# Si5Ge3Sn2 (Cm) and strain along [001] under uniaxial stress: a step-by-step search for a wanted transverse strain

Suppose we want the transverse strain of Si5Ge3Sn2 (Cm) to be -0.127 %, within 0.030 %. At which strain along [001] under uniaxial stress does this happen? We find out through calculations with r2SCAN, run in VASP. Only -1.5, -0.75, +0.75 and +1.5 % are available as settings for the runs, and any answer must be chosen from among them.

Our first calculation, at +1.5 %, yields -0.237 %.

Since the result so far is too low and since a crystal that is stretched in one direction usually shrinks across it, the sensible next step is -0.75 %. Running it gives 0.129 %.

The last two runs define a straight line that crosses the target at around +0.82 %. At +0.75 %, the closest setting to that, the result is -0.121 %.

This is close enough to -0.127 % to count as a match, so no further runs are needed. In total we made three runs.